Which biaxial strain in its plane gives TlBr (single layer) a maximum zone-centre phonon frequency without LO shift of 107.69 cm⁻¹, to within 0.40 cm⁻¹? Runs with PBE in VASP settle the question. Only the settings 0, +0.8, +1.6 and +3.2 % are available for runs.

Run one uses 0 % and returns 105.39 cm⁻¹. The first value is too low, and the setting behind it already lies at the edge of the range. The remaining candidates all lie on one side, and +0.8 % comes next. It yields 107.64 cm⁻¹. With 107.64 cm⁻¹ at +0.8 %, the target is met, and the search ends after two runs.